Using LDA in PySCF, the effective electron mass is calculated candidate by candidate until one of the 11 crystals that contain sulfur comes within 0.020 mₑ of 0.484 mₑ. These calculations start from structures that had already been relaxed with PBE+D3(BJ). For each candidate, the minimum direct gap is already known from earlier calculations:

```
candidate  structure  minimum direct gap (eV)
Hf3TeS5           R3                     1.05
In2Se2S           Cm                     0.55
Sb2TeSeS         R3m                     0.42
Sn2SeS3        P-3m1                     1.10
Sn3Se5S         P3m1                     0.71
Al4Se3S         P3m1                     1.94
WMoS4          P-6m2                     1.51
TaReS4            Pm                     1.37
MoS2        P6_3/mmc                     1.74
Sn3Se2S4          Cm                     0.74
As2Se2S           Cm                     0.76
```

Guided by earlier results for crystals that contain sulfur, the search assumes that a larger minimum direct gap mostly means a larger effective electron mass.

Starting with MoS2, the calculation gives 0.571 mₑ. The result exceeds the target. Moving to a smaller minimum direct gap, the next candidate is TaReS4 (1.37 eV), which gives 0.475 mₑ. This crystal is the one that was looked for, found after two runs.